Using r2SCAN0 in the unnamed plane-wave code, we calculate the band gap of 16 crystals that contain indium one by one until one reaches 2.72 eV within 0.10 eV. We take the crystal structures as relaxed with PBE and do not relax them again. We start from the mean atomic mass, which the table gives for each candidate.

```
candidate     structure  mean atomic mass (u)
ScAlGa2In2N6         Cm                    44
In2SiGeO7          Imma                    40
In4SbAsP2           R3m                    90
InTlP2              R3m                    95
Ga5InN6            P3m1                    46
ScAl3In2N6           Cm                    37
InN            wurtzite                    64
GaInAg2Se4          I-4                    90
In2Ge2O7          Fd-3m                    44
GaInSb2           P-4m2                   107
AlInSbP             R3m                    74
ScAl2GaIn2N6         Cm                    40
InBSbP              R3m                    70
In2Si2O7          Fd-3m                    36
GaInSbP             R3m                    84
In4SiGe3O14        R-3m                    42
```

Earlier results for crystals that contain indium show that those with a higher mean atomic mass mostly have a smaller band gap. This guides the choice of candidates.

GaInAg2Se4 comes first and gives 1.91 eV.

The value falls short, so we move to AlInSbP, with a lower mean atomic mass of 74 u. It returns 1.52 eV.

Against expectation from the mean atomic mass, the value for AlInSbP lies further from the target. We carry on with the search. Since the value lies below the target, we choose a lower mean atomic mass and calculate Ga5InN6 (46 u), which gives 2.76 eV.

The search therefore ends with this crystal after three runs.